Calculations with MACE-MPA-0 in MACE 0.3.16 were used to determine the share of Ge replaced by Si at which the formation energy of NiPd3Pt2Ge3 (Pm) reaches −0.641 eV/atom, within 0.010 eV/atom. No settings other than 0, 33.3, 66.7 and 100 % were considered in the calculations.

The first run, at 100 %, gives −0.665 eV/atom. A value that was too low was obtained in the first run, which used one of the two extreme settings. The remaining candidates all lay on one side, and 33.3 % was taken next. The result was −0.526 eV/atom.

The results at 33.3 % and 100 % bracket the target. A run at 66.7 %, in between, gives −0.609 eV/atom. The closest result, −0.665 eV/atom, was obtained with 100 %, but it lies outside the tolerance, as does the result for the other neighbouring setting. Of the two settings, 66.7 % and 100 %, neither reaches −0.641 eV/atom, which lies between their results. Linear interpolation gives about 86 %.